This protocol describes a search for the pressure at which the band gap of SnO2 (rutile) equals 2.718 eV within 0.020 eV. All runs use HSE06 in VASP. The calculations used structures that had first been relaxed with PBEsol. In this protocol, the allowed settings are fixed to 0, 1.5, 3 and 6 GPa. Intermediate settings cannot be run.

Run 1 is made at 0 GPa. Result: 2.629 eV.

Because the opening run was made at an extreme setting and already gave a value that is too low, the search can only move in one direction. We continue with 1.5 GPa, which yields 2.720 eV.

With this, the target of 2.718 eV is met within the tolerance, and the search stops.

For reference, interpolation between the runs gives about 1.47 GPa for exactly 2.718 eV.